Among 14 antimony-doped crystals that contain silicon, one is sought whose substitution energy is 0.965 eV within 0.070 eV. Calculations with SevenNet-0 in SevenNet 0.13.0 are run on one candidate after another.

We have the change in volume per atom for all candidates from earlier calculations. They are listed here.

\begin{tabular}{lrrr}
\hline
candidate & crystal structure & defect & change in volume (\%) \\
\hline
Si2Ge & Pm & Sb-doped, cell of 24 atoms & 2.22 \\
UOs2Si2 & I4/mmm & Sb-doped, cell of 40 atoms & 2.03 \\
Ti3Ta2Si3 & Ama2 & Sb-doped, cell of 32 atoms & 1.89 \\
Y2Al3SiSn & Cm & Sb-doped, cell of 28 atoms & 0.06 \\
PtIrSi2 & P2\_1/m & Sb-doped, cell of 32 atoms & 2.40 \\
Si3Ge2 & R-3m & Sb-doped, cell of 30 atoms & 1.50 \\
PdPt3Si3Ge & Pm & Sb-doped, cell of 32 atoms & 2.08 \\
HfNi2Si2 & I4/mmm & Sb-doped, cell of 25 atoms & 3.45 \\
Si5C & P-6m2 & Sb-doped, cell of 36 atoms & 1.93 \\
Si7C & R3 & Sb-doped, cell of 32 atoms & 3.25 \\
Ca2Mg3Si & R-3m & Sb-doped, cell of 24 atoms & 1.30 \\
Si3GeSnC3 & P3m1 & Sb-doped, cell of 32 atoms & 0.97 \\
Ta5Si3 & I4/mcm & Sb-doped, cell of 32 atoms & 1.58 \\
SiGe3 & P3m1 & Sb-doped, cell of 36 atoms & 1.32 \\
\hline
\end{tabular}

In earlier results for antimony-doped crystals that contain silicon, the substitution energy was mostly higher where the change in volume per atom was larger. This helps decide which candidate to try. We start with Sb-doped HfNi2Si2 and get 1.658 eV. That is too high, so next is a crystal with a smaller change in volume per atom. This is Sb-doped PtIrSi2, at 2.40 %, and it gives 1.007 eV. This is the one. No further candidates are needed.